ScAlGa2N4 (P-42m): pressure needed for a given band gap

The pressure is sought at which the band gap of ScAlGa2N4 (P-42m) comes to 3.772 eV, to within 0.020 eV. Runs use mBJ with VASP. The crystal structures were relaxed beforehand with PBEsol. The entries for this crystal cover 0, 4, 8, 12 and 16 GPa and no other settings.

A first calculation at 16 GPa yields 4.218 eV.
A value above the target at the end of the range leaves only one direction open. The run with 8 GPa comes next and gives 4.004 eV.
The last two results, joined by a straight line, point to about -0.7 GPa. At 0 GPa, the nearest setting, the result is 3.765 eV.
The result meets the target of 3.772 eV within the tolerance. The search is complete.